### Finding the strain along [010] under uniaxial stress that gives HfSiSnO6 (P2) a chosen minimum direct gap

At which strain along [010] under uniaxial stress does HfSiSnO6 (P2) reach a minimum direct gap of 3.601 eV, within 0.005 eV? We answer this with PBEsol calculations in SIESTA. All crystal structures used here come from an earlier relaxation with LDA. Only the settings -3, -1.5, 0, +1.5 and +3 % are available for runs.

We start at -1.5 % and obtain 3.621 eV. That is too high, and one run does not show which way to go, so a second run follows at 0 %. It gives 3.601 eV. The target of 3.601 eV is thus met within the tolerance after two runs.